**Identification of a crystal with a target band gap among crystals that contain caesium**

Which of the 10 crystals that contain caesium has a band gap of 1.8 eV? A result within 0.1 eV is accepted, and the band gap is obtained for each candidate separately from WC calculations in PySCF. Before the values were computed, the structures were relaxed with PBE.

The search is guided by the mean atomic mass, which is known for each candidate and given in the table below.

| candidate | structure | mean atomic mass (u) |
|---|---|---|
| CsGeCl3 | R3m | 62.4 |
| CsNaTe | P4/nmm | 94.5 |
| Cs2HfCl6 | Fm-3m | 73.0 |
| CsPbBr3 | I4/mcm | 116.0 |
| CsPbCl3 | cubic perovskite | 89.3 |
| CsGeBr3 | R3m | 89.1 |
| CsKSnCl6 | F-43m | 55.9 |
| CsGeBr3 | I4/mcm | 89.1 |
| Cs2Cd2I3Cl3 | P-4m2 | 97.8 |
| CsNaS | P4/nmm | 62.7 |

Among crystals that contain caesium, a higher mean atomic mass has mostly been found to go with a smaller band gap. The choice of candidates is guided accordingly. The first candidate chosen is Cs2HfCl6. Its band gap is calculated as 4.2 eV. As the result is too high, CsPbBr3 is taken next, its mean atomic mass of 116.0 u being higher. The calculation gives 1.7 eV. This crystal meets the target within the tolerance, and no further candidates are examined after two runs.